The share of Ni replaced by Pd at which FeNi3 (Cu3Au type) attains a maximum atomic spin moment of 2.869 μB, within 0.020 μB, is sought through calculations with PBEsol in the unnamed code. Values exist only at 0, 16.7, 66.7, 83.3 and 100 %, with no intermediate settings.

Initially, at 16.7 %, the value is 2.958 μB. The value is too high, and one run does not show which way to go, so 83.3 % is tried next: 3.267 μB. That step moved away from the target, so the search turns to 0 %, with 2.872 μB. This meets the target of 2.869 μB: at 0 % the value is 2.872 μB, after three runs.